A search among crystals of four elements for a given formation energy

A search was undertaken among 13 crystals of four elements for a formation energy of -0.8564 eV/atom, within 0.1000 eV/atom. Candidates are treated individually, with PBE in VASP. The mean nearest-neighbour distance of each candidate is known from earlier calculations and is listed below.

| candidate | structure | mean nearest-neighbour distance (Å) |
|---|---|---|
| ScAgTeS | P1 | 2.572 |
| NbV2IrO8 | C2/m | 1.955 |
| BaSr2Ru3O9 | P4/mmm | 2.151 |
| Sr2NbSnO6 | P4/m | 2.142 |
| Al4SbAsP2 | R3m | 2.439 |
| Sr2YInTe5 | Cmc2_1 | 3.013 |
| Sm2TiAlO6 | R-3 | 2.030 |
| Fe2Co2NiPd3 | P2/m | 2.577 |
| ScAlGaN3 | Imm2 | 2.085 |
| PdPt3Bi3Sb5 | P1 | 2.732 |
| BaSc2NbO6 | R32 | 2.030 |
| TaNbCN | R3m | 2.196 |
| Y6ScInN8 | C2/m | 2.392 |

For crystals of four elements, a larger mean nearest-neighbour distance has mostly been accompanied by a higher formation energy in earlier results. This relation is used to direct the search.

The search started from PdPt3Bi3Sb5, for which the calculated formation energy is -0.3484 eV/atom.

Because the result is too high, a candidate with a smaller mean nearest-neighbour distance followed, namely ScAgTeS with 2.572 Å. The calculated value is -0.8757 eV/atom.

ScAgTeS meets the target with -0.8757 eV/atom, after two runs.